To find a density of 9.41 g/cm³ within 0.20 g/cm³ among 12 crystals that contain hafnium, the candidates are calculated one by one with MS0 in VASP. The table below lists each candidate together with its mean atomic mass, which is known beforehand.

<table>
<tr><th>candidate</th><th>structure</th><th>mean atomic mass (u)</th></tr>
<tr><td>Zr3HfO8</td><td>I-42m</td><td>48.35</td></tr>
<tr><td>Hf2N</td><td>Pnnm</td><td>123.66</td></tr>
<tr><td>Hf2GaC</td><td>P6_3/mmc</td><td>109.68</td></tr>
<tr><td>HfTiGe</td><td>P4/nmm</td><td>99.66</td></tr>
<tr><td>Hf2N2O</td><td>I4/mmm</td><td>80.20</td></tr>
<tr><td>HfNi2Si2</td><td>I4/mmm</td><td>70.41</td></tr>
<tr><td>ZrHf3O8</td><td>I-42m</td><td>62.89</td></tr>
<tr><td>HfNiSi4</td><td>R-3m</td><td>58.25</td></tr>
<tr><td>HfGeN2O</td><td>I4mm</td><td>59.03</td></tr>
<tr><td>Mg2HfTiO6</td><td>R3</td><td>37.10</td></tr>
<tr><td>HfCu2Si2</td><td>I4/mmm</td><td>72.35</td></tr>
<tr><td>HfSe2</td><td>P2_1/c</td><td>112.14</td></tr>
</table>

For crystals that contain hafnium, earlier results indicate that the mean atomic mass and the density mostly rise together: a higher mean atomic mass tends to accompany a higher density. The choice of candidates follows this.

For Hf2N2O, the first candidate, the calculation gives 7.82 g/cm³. To raise the value, the next candidate is HfTiGe, with a higher mean atomic mass of 99.66 u. Its result is 9.27 g/cm³. This crystal matches the target 9.41 g/cm³, so the search stops here after two runs.